Target: a density of 6.846 g/cm³ for Sb (R-3m), within 0.009 g/cm³. Setting to vary: biaxial strain in the (0001) plane. Each value is calculated with PBEsol in the unnamed plane-wave code. Runs are possible only at -1, 0, +1 and +2 %.

The search begins at +1 %, where the value is 6.720 g/cm³. We try -1 % next, because the value is too low and stretching a crystal usually lowers its density. The run gives 6.843 g/cm³. Close enough. The search stops after two runs.